At which strain along [11-20] under uniaxial stress does the density of BiSbTe3 (R3m) reach 7.33 g/cm³, within 0.01 g/cm³? PBE+D3(BJ) calculations in Quantum ESPRESSO 7.5 answer this. The available settings are -4.5, -3, -1.5 and 0 %, and no others.

The run at −3 % comes first and returns 7.38 g/cm³. So far the result is too high, and stretching a crystal usually lowers its density. The search therefore moves to 0 % and obtains 7.30 g/cm³. A linear estimate based on the last two runs gives about −1.1 %. The closest setting available is −1.5 %, with 7.33 g/cm³. At −1.5 % the result, 7.33 g/cm³, is close enough to 7.33 g/cm³. The search took three runs.

The table lists all runs described above in the order in which they were made.

```
strain (%)  density (g/cm³)
−3                     7.38
0                      7.30
−1.5                   7.33
```